Runs with PBEsol in SIESTA are used to locate the pressure at which the minimum direct gap of Sr2NbBiO6 (Pmm2) equals 0.979 eV, within 0.070 eV. Runs can be set up at 0, 4, 8 and 12 GPa. Intermediate settings are not possible.

The first calculation, at 0 GPa, yields 1.987 eV. The starting setting was the end of the available range, and its value was too high. The search can move in one direction only. Next: 8 GPa, giving 1.109 eV. Same direction, further: run at 12 GPa, giving 0.745 eV. 8 GPa and 12 GPa are adjacent settings. The target 0.979 eV lies between their results, but neither is within tolerance. Closest: 8 GPa, with 1.109 eV. Linear interpolation between the two reaches the target at about 9.4 GPa.